### Tuning the lattice parameter b of Al3In2P5 (Imm2) by share of P replaced by As

For Al3In2P5 (Imm2), we look for the share of P replaced by As that gives a lattice parameter b of 20.839 Å within 0.040 Å, using MACE-MPA-0 calculations in MACE 0.3.16. Runs are possible only at 0, 40, 60, 80 and 100 %, and the search therefore stays within this set.

We begin with a run at 0 %. It gives 20.103 Å. The value from the first run is too low. That run used an extreme setting, so the search moves to the one side left open and tries 40 %. The result is 20.425 Å.

Drawing a straight line through the last two results, we expect the target at about 91 %. The run at 100 %, the nearest setting, yields 20.860 Å. That meets the tolerance, so no further run is needed.